The aim is a strain normal to the plane of 1.03 % for RuSi (CsCl type), within 0.09 %, by changing the biaxial strain in the (001) plane. Each setting was calculated with PBEsol, using Quantum ESPRESSO 7.5. Since the calculations can only be done at -1.6, -0.8, +0.8 and +1.6 %, the question really comes down to which of these settings gets closest.

I started at -0.8 %, which gives 0.47 %.

The current result is too low, and a crystal that is stretched in a plane usually gets thinner across it. Putting those two together, the next setting to try was -1.6 %. It gave 0.97 %. That is within the tolerance, so the search stops here.